My aim was to find the strain along [0001] under uniaxial stress for which the minimum direct gap of Al2O3 (R-3c) comes to 7.35 eV with an accuracy of 0.01 eV. I did this with HSE06 in VASP. The crystal structures used here had already been relaxed with PBE. Runs were possible only at 0, +0.8, +1.6 and +2.4 %, so I had to choose from these values.

My first run, at 0 %, gave 7.57 eV. Since I had started at one end of the range and the result was too high, I could only move in one direction. I chose +0.8 % next, and it gave 7.53 eV.

To go further in the same direction, I ran +2.4 % next and obtained 7.35 eV. That is close enough to the target of 7.35 eV, and the search ended after three runs.